Finding a crystal with a set band gap among crystals that contain silicon

The task is to find, among 9 crystals that contain silicon, a crystal whose band gap is 0.565 eV to within 0.100 eV. Each candidate is calculated separately using GPAW with r2SCAN. For the structures I used geometries previously relaxed with PBE+D3(BJ). The candidates are listed below with their known values of mean atomic mass.

```
candidate   structure  mean atomic mass (u)
SiSeS            P3m1                  46.4
SiTe2       CdI2 type                  94.4
SiSe2            Ibam                  62.0
ZnSiN2          P-6m2                  30.4
Si2CO2          I-4m2                  20.0
SiTe2            Ibam                  94.4
SiS2             Ibam                  30.7
CrSiTe3           R-3                  92.6
Cr2SiGeTe6         R3                  97.0
```

Earlier results for crystals that contain silicon indicate that the band gap tends to be smaller when the mean atomic mass is higher, so I chose candidates with this in mind.

1. First I calculated Si2CO2, and the band gap is 3.296 eV.
2. The value is above the target. I therefore chose CrSiTe3, with its higher mean atomic mass of 92.6 u, and got 0.545 eV.

This is the crystal I was looking for, so the search ends after two runs.